Using PET-MAD-S 1.6 in UPET 0.3.1, we searched for the pressure at which the mean nearest-neighbour distance of CaZn2Sb2 (P-3m1) equalled 2.765 Å within 0.004 Å. The available settings were 0, 1.5, 3 and 6 GPa, and no calculations were made between or beyond them.

The first run, at 0 GPa, gave 2.791 Å.

The result so far was too high. Since pressure usually brings the atoms closer together, the next run used 3 GPa, which gave 2.746 Å.

From the last two runs, a linear estimate put the target at about 1.7 GPa. The nearest setting we could use was 1.5 GPa. It gave 2.767 Å.

This was within the tolerance of the target, and the search ended after three runs.